A worked search through crystals of 5 elements for a given formation energy

The question is which of 8 crystals of 5 elements has a formation energy of -3.2902 eV/atom, within 0.1000 eV/atom. It is answered by calculating the formation energy of the candidates one by one, with MS2 in VASP 6.6.1.

From earlier calculations, the volume per atom is already available for every candidate. These values are shown below.

| candidate | volume per atom (Å³) |
|---|---|
| Mg2CdHgSeS3 (Amm2) | 24.86 |
| Ca2Cd2SbAsI2 (Fmm2) | 40.68 |
| YSc2AlSi4O14 (C2) | 11.38 |
| MgCdHg2SeS3 (Pm) | 25.76 |
| BaTiSnPbO6 (F-43m) | 13.06 |
| CsSnIBrCl (Pmmm) | 40.56 |
| KLaZrTiO6 (I-4) | 12.85 |
| CsRbNa2Be2F8 (P3) | 17.12 |

For crystals of 5 elements, the volume per atom and the formation energy have mostly risen together in earlier results: a larger volume per atom went with a higher formation energy. The next candidate is chosen on this basis.

A value of -0.5774 eV/atom is obtained for MgCdHg2SeS3, the first candidate. The result lies above the target. For this reason YSc2AlSi4O14 is taken next, as its volume per atom is smaller (11.38 Å³). A value of -3.2495 eV/atom is obtained. The crystal that was sought has thus been found.